Crystals that contain potassium screened for a target band gap

Here the question is which of 11 crystals that contain potassium reaches a band gap of 0.9 eV within 0.1 eV, answered by calculating one candidate at a time with LDA in ABINIT. Structural relaxation had been carried out separately with PBEsol, prior to the calculations reported here. Already available for all candidates is the mean atomic mass, as listed here.

| candidate | mean atomic mass (u) |
|---|---|
| KTi2BiO6 (Pmm2) | 44.0 |
| K3LiCr2O8 (P-3m1) | 25.4 |
| K3Cr2CuO8 (P-3m1) | 29.5 |
| K2BaSnO4 (C2/m) | 49.8 |
| KTaO3 (cubic perovskite) | 53.6 |
| K4ZnAsP (R3m) | 46.8 |
| K4HgP2 (R-3m) | 59.8 |
| KBe2BO3F2 (R-3c) | 17.1 |
| K2TaSbO6 (Fm-3m) | 47.7 |
| K3TaNb2O9 (P4mm) | 41.9 |
| K2TeCl6 (Fm-3m) | 46.5 |

Earlier results for crystals that contain potassium show that those with a higher mean atomic mass mostly have a smaller band gap. This trend guided the choice of candidates.

For KTi2BiO6, the first candidate, the result is 2.6 eV. Too high. A crystal with a higher mean atomic mass is chosen, KTaO3 (53.6 u), and gives 2.1 eV. The value lies above the target. The search therefore moves to K4HgP2, whose mean atomic mass of 59.8 u is higher, and obtains 0.9 eV. The search stops with K4HgP2, which gives 0.9 eV and so meets the target.